Search for a chosen band gap among crystals of three elements

The search looks among 13 crystals of three elements for one with a band gap of 3.04 eV, within 0.10 eV. Each candidate is calculated in turn with HSEsol in VASP 6.6.1. The crystal structures had been relaxed with PBEsol before these calculations. The table below gives the known mean atomic mass of every candidate.

```
candidate	structure	mean atomic mass (u)
MgHg3S4	Pm	94.29
Zn2TeS	P-4m2	72.60
LaInO3	cubic perovskite	60.35
CsKSe3	Cm	81.78
HfTi3O8	I-42m	37.51
La2Be3P4	P-6m2	47.64
LaAlO3	R3	42.78
TiSi3O8	Cmmm	21.68
Ca2SbI	R-3m	82.20
BiSbSe3	Cc	113.53
Zn6Se5S	P3m1	68.27
ScInN2	Cm	46.95
ZnHg2Te3	I-4m2	141.56
```

Earlier results for crystals of three elements suggest a rule. A higher mean atomic mass mostly comes with a smaller band gap. Candidates were chosen with this in mind.

The first candidate is LaAlO3. Its band gap is 5.47 eV. The result is too high. The next crystal, MgHg3S4, has a higher mean atomic mass of 94.29 u. It yields 1.16 eV. A straight line through the last two results puts the target at a mean atomic mass of about 71.82 u. Of the remaining candidates, Zn2TeS comes nearest, with 72.60 u. It gives 1.80 eV. This lies below the target. A lower mean atomic mass is needed. ScInN2 has 46.95 u and gives 2.41 eV. Of the values computed in four runs, the one for ScInN2 (2.41 eV) came closest. By those results and the search rule, the wanted crystal should have a mean atomic mass between 42.78 u and 46.95 u. No untried candidate falls there, so the search ends without a result.